Screening crystals with the hcp structure by their maximum zone-centre phonon frequency without LO shift

Here we search 11 crystals with the hcp structure for one with a maximum zone-centre phonon frequency without LO shift of 167 cm⁻¹, accepting a deviation of 6 cm⁻¹. The calculations, made one candidate at a time, use LDA in GPAW.

The table below lists the mean nearest-neighbour distance of each candidate, as known from earlier calculations.

| candidate | mean nearest-neighbour distance (Å) |
|---|---|
| In | 3.259 |
| Ta | 2.838 |
| Os | 2.648 |
| Rh | 2.650 |
| Y | 3.435 |
| Cd | 2.877 |
| V | 2.543 |
| Sc | 3.114 |
| Mg | 3.101 |
| Ru | 2.613 |
| Au | 2.855 |

Among crystals with the hcp structure, a larger mean nearest-neighbour distance has mostly gone together with a lower maximum zone-centre phonon frequency without LO shift in earlier results. This helps us decide which candidate to try next. A first calculation is made for Ta. The result is 193 cm⁻¹. Since the value is too high, the next candidate should have a larger mean nearest-neighbour distance. We take Cd (2.877 Å) and find 96 cm⁻¹. We are below the target, so we look for a smaller mean nearest-neighbour distance. The choice falls on Au, with 2.855 Å, which gives 153 cm⁻¹. In summary, the search closes without a result. The results so far and the guiding rule point to a mean nearest-neighbour distance between 2.838 Å and 2.855 Å, but no untried candidate lies in that range. Across three runs, the closest value was 153 cm⁻¹, obtained for Au.